Goal: find one of 12 crystals that contain indium with an effective electron mass of 0.38 mₑ, within 0.02 mₑ. Candidates are calculated one by one with PBE in CP2K. Before these calculations, all structures had been relaxed with r2SCAN. Earlier calculations give the minimum direct gap of every candidate. The values are listed below.

\begin{tabular}{lrr}
\hline
candidate & structure & minimum direct gap (eV) \\
\hline
Al2GaInSe6 & Cm & 1.346 \\
AlInO3 & P6\_3/mmc & 2.686 \\
Cs2InAgF6 & Fm-3m & 2.103 \\
La2ScInO6 & R3 & 4.321 \\
GaInBN3 & P3m1 & 1.002 \\
Y2ScInO6 & R3 & 4.013 \\
ZrIn2PbO6 & R32 & 2.130 \\
YSc2In3N6 & C2/m & 1.998 \\
YScInN3 & Pm & 1.291 \\
Al3InO6 & R3 & 3.825 \\
Y3In4N7 & C2/m & 1.277 \\
In2SiGeO7 & Cm & 2.467 \\
\hline
\end{tabular}

Earlier results for crystals that contain indium show that those with a larger minimum direct gap mostly have a larger effective electron mass. This guides the choice.

We start with Y2ScInO6. It gives 0.48 mₑ. Too high. We pick a candidate with a smaller minimum direct gap, Al3InO6 (3.825 eV). The result is 0.37 mₑ. This crystal meets the target of 0.38 mₑ. The search ends here.